### Determination of the pressure at which TlSnI3 (Cmcm) attains a prescribed band gap

For TlSnI3 (Cmcm), the pressure is sought at which the band gap amounts to 1.22 eV, with a tolerance of 0.03 eV. Calculations with PBEsol in the unnamed code serve to find it. The settings open to calculation are restricted to 0, 0.3, 0.7, 1.5, 3 and 5 GPa.

At 0 GPa, the first run yields 1.37 eV. A value that is too high was obtained in the first run, which used the end point of the range of settings. The remaining settings all lie on one side of it, and 0.7 GPa is taken next. It gives 1.30 eV.

A straight line drawn through the last two points meets the target at about 1.50 GPa. The next run is carried out at the nearest available setting, 1.5 GPa, with the result 1.21 eV. The tolerance is thereby met, and no further runs are needed.

The complete set of runs discussed above is given in the table that follows, arranged in the order of execution.

| pressure (GPa) | band gap (eV) |
|---|---|
| 0 | 1.37 |
| 0.7 | 1.30 |
| 1.5 | 1.21 |